# Which biaxial strain in the (001) plane gives Al2WMo (C2/m) the wanted density

The task is to find the biaxial strain in the (001) plane at which Al2WMo (C2/m) has a density of 8.90 g/cm³, to within 0.03 g/cm³. The calculations use PET-MAD-S 1.6 in UPET. The choice of settings is limited to -2, -1, 0, +1 and +2 %.

The search begins at 0 %, with a result of 9.14 g/cm³.

It is known that stretching a crystal usually lowers its density. The value so far is too high, so the next run uses +1 %, with a result of 9.01 g/cm³.

The last two runs define a line that meets the target near +1.8 %. Running at +2 %, the nearest setting, gives 8.88 g/cm³.

This falls within the tolerance. The search is complete after three runs.